Matching a required density of states near the Fermi level within a set of crystals of three elements

Search over 10 crystals of three elements for a density of states near the Fermi level of 0.71 states/eV per atom, to within 0.03 states/eV per atom. Calculations: r2SCAN in VASP 6.6.1, one crystal at a time. These calculations use geometries relaxed earlier with rVV10. The table gives the mean atomic mass of every candidate, already known before the search.

\begin{tabular}{lr}
\hline
candidate & mean atomic mass (u) \\
\hline
ReSbBr (P-6m2) & 129.29 \\
MoSnSe4 (P-6m2) & 88.42 \\
TcBrN (P-6m2) & 63.64 \\
OsBrN (P-6m2) & 94.71 \\
RePBr (P-6m2) & 99.03 \\
MoSn2Se6 (C2/m) & 89.69 \\
ReAsBr (P-6m2) & 113.68 \\
Ga2Ge2Te5 (P-3m1) & 102.52 \\
B2AsN (P-3m1) & 27.64 \\
B2PN (P-3m1) & 16.65 \\
\hline
\end{tabular}

Guide for the search: among crystals of three elements, the mean atomic mass and the density of states near the Fermi level have mostly risen together in earlier results, a higher mean atomic mass going with a higher density of states near the Fermi level. Run 1: MoSnSe4, with a density of states near the Fermi level of 0.24 states/eV per atom. Result below target. Next candidate ReSbBr, whose mean atomic mass of 129.29 u is higher. It gives 0.72 states/eV per atom. This crystal meets the target of 0.71 states/eV per atom. Search ended after two runs.